Which of 15 crystals that contain arsenic has a band gap of 2.074 eV, within 0.100 eV? The band gap is calculated for one candidate at a time, with mBJ in VASP. The geometries were taken from an earlier relaxation with PBE. Known values of the mean atomic mass for the candidates are given in the following table.

```
candidate,mean atomic mass (u)
Tl3As5O9 (P31m),66.6
Al2Ga2AsP3 (Amm2),45.2
AlGaInAs3 (Cm),72.7
TaNb3As2P2 (Cm),83.9
Al2InSbAs2 (Imm2),73.4
Cd2As2O7 (C2/m),44.2
Al4As3P (Amm2),45.5
Ga5Sb2As2P (Cm),77.3
Mg2HgAsP (P3m1),71.0
ScAlGa2As4 (Pm),63.9
In3AsP2 (C222_1),80.2
In3As2P (I-4m2),87.5
SbAsO5 (C2/c),39.5
Ga2AsP (R3m),61.3
Sb2AsPO10 (C2),36.4
```

Earlier results for crystals that contain arsenic show that those with a higher mean atomic mass mostly have a smaller band gap. This was used to guide the choice of candidates. For the first candidate, Ga2AsP, a value of 1.746 eV is found. A crystal with a lower mean atomic mass is required, as the last value is too low. Al4As3P, whose mean atomic mass is 45.5 u, yields 2.085 eV. The target 2.074 eV is thereby met, so this crystal was taken as the one looked for.